Screening of crystals that contain lead for a chosen minimum direct gap

Target: a minimum direct gap of 2.93 eV, within 0.10 eV. Candidates: 9 crystals that contain lead. Each is calculated in turn with r2SCAN in GPAW. The geometries come from a prior relaxation with LDA. The following table gives each candidate with its mean atomic mass, known beforehand.

\begin{tabular}{lrr}
\hline
candidate & structure & mean atomic mass (u) \\
\hline
ZrSnPb2O6 & R3m & 72.0 \\
Sr2ZrPbO6 & P4/mmm & 57.0 \\
PbTe & rock salt & 167.4 \\
NbPb2BiO6 & Pmm2 & 81.2 \\
SrHf2PbO6 & Amm2 & 74.8 \\
FePb2I6 & Fm-3m & 136.8 \\
Ca2ZrPbO6 & P4/mmm & 47.5 \\
LaNbPb2O6 & Pmm2 & 74.2 \\
Ba2ZrPbO6 & P4/mmm & 66.9 \\
\hline
\end{tabular}

The choice of candidates relies on earlier results for crystals that contain lead. There, the minimum direct gap mostly falls as the mean atomic mass rises. Those with a higher mean atomic mass mostly have a smaller minimum direct gap. LaNbPb2O6 is calculated first. It gives 2.32 eV. The value lies below the target. So the next candidate should have a lower mean atomic mass. Ca2ZrPbO6 is chosen, at 47.5 u. Its result is 3.27 eV. Linear estimate: mean atomic mass of about 57.1 u. Nearest remaining candidate: Sr2ZrPbO6, at 57.0 u. Result: 2.99 eV. This is the crystal looked for. The search concludes.